### Share of C replaced by Ge as a route to a target density in SnC (zinc blende)

The aim is to find the share of C replaced by Ge at which SnC (zinc blende) has a density of 6.842 g/cm³, within 0.060 g/cm³. Each run is a PET-OMAD-S calculation in UPET. A run can be set up at 0, 25, 50, 75 and 100 %, but not at any other setting.

A first run at 75 % gives 5.878 g/cm³. Too low so far. To learn the direction, a second run is made at 100 %, giving 5.572 g/cm³. That step moved away from the target. So the next run goes the other way, to 50 %. It gives 6.182 g/cm³. The change was in the right direction but too small. Continuing to 25 % gives 6.470 g/cm³. The last step went the right way but not far enough. The next run, further on at 0 %, gives 6.809 g/cm³. This is within the tolerance. The search is complete.